Finding a target band gap among crystals that contain aluminium

The task was to find a crystal with a band gap of 1.1 eV, within 0.1 eV, among 12 crystals that contain aluminium. Calculations used HSE06 in VASP, one crystal after another. Before these calculations, the structures were relaxed with r2SCAN. The mean atomic mass was already known for every candidate. It is listed below.

| candidate | mean atomic mass (u) |
|---|---|
| Al8Sb3As3P2 (P3m1) | 54.2 |
| AlIn3Sb2P2 (Amm2) | 84.6 |
| Al5GaAs6 (P-4m2) | 54.5 |
| NbAlCo2 (Heusler) | 59.4 |
| MgHfAl2O6 (R32) | 35.3 |
| AlIn2SbP2 (Imm2) | 73.4 |
| AlGa2SbP2 (P3m1) | 58.4 |
| AlGaCu2O4 (Imm2) | 36.0 |
| LiAlS2 (P6_3/mmc) | 24.5 |
| AlGaIn2Sb2As2 (Pmm2) | 90.0 |
| AlGaIn4P6 (P3m1) | 61.8 |
| Al3SbAsP (Imm2) | 51.4 |

We relied on a trend seen in crystals that contain aluminium. Where the mean atomic mass was higher, the band gap was mostly smaller. The next candidate was picked on that basis. The first candidate was MgHfAl2O6. Its band gap came out as 5.4 eV. This was too high. We picked AlGaIn2Sb2As2, with a higher mean atomic mass of 90.0 u. The result was 0.7 eV. From the last two results, a straight line pointed to a mean atomic mass near 85.3 u. We took AlIn3Sb2P2, whose mean atomic mass was 84.6 u. It gave 0.7 eV. Below the target. A crystal with a lower mean atomic mass was needed. We took AlIn2SbP2 (73.4 u), which gave 1.0 eV. That was within the tolerance, so this crystal was the one sought. No more crystals were tried.